# Search among crystals that contain gallium for a crystal with the wanted formation energy

Runs with PBE in VASP are made on 17 crystals that contain gallium, one candidate at a time, to find one with a formation energy of -1.365 eV/atom to within 0.100 eV/atom. The table below gives the mean nearest-neighbour distance of every candidate, taken from earlier calculations.

| candidate | mean nearest-neighbour distance (Å) |
|---|---|
| YSc2GaN4 (R3m) | 2.2595 |
| Ga5As2P2N (R3m) | 2.2872 |
| Al4GaIn2As7 (Imm2) | 2.5069 |
| AlGaIn2Sb4 (P-4m2) | 2.7535 |
| Ga2SiO5 (Pnnm) | 1.7475 |
| La2AlGaO6 (R-3) | 2.0354 |
| GaNi3Hg2 (P4/mmm) | 2.6199 |
| Al2Ga3InAs6 (Cm) | 2.4941 |
| Ga2InSb3 (P6_3mc) | 2.7270 |
| MgGaInO4 (Imma) | 2.0443 |
| Sc4GaN5 (R3m) | 2.0708 |
| GaSi (I-4m2) | 2.6113 |
| ScAl2GaO6 (Cm) | 1.8931 |
| GaIn2BBi4 (P3m1) | 2.7147 |
| GaTlTeSe (Amm2) | 2.7344 |
| YGa2N3 (P-3m1) | 2.2279 |
| Ga3AlAs4 (P-43m) | 2.4840 |

As a guide: in earlier results for crystals that contain gallium, a larger mean nearest-neighbour distance usually came with a higher formation energy.

The first candidate is ScAl2GaO6, and its formation energy comes out as -2.767 eV/atom.

The value falls short, so we pick YSc2GaN4, with a larger mean nearest-neighbour distance of 2.2595 Å. Result: -1.325 eV/atom.

This is the crystal we were looking for, so the search stops here.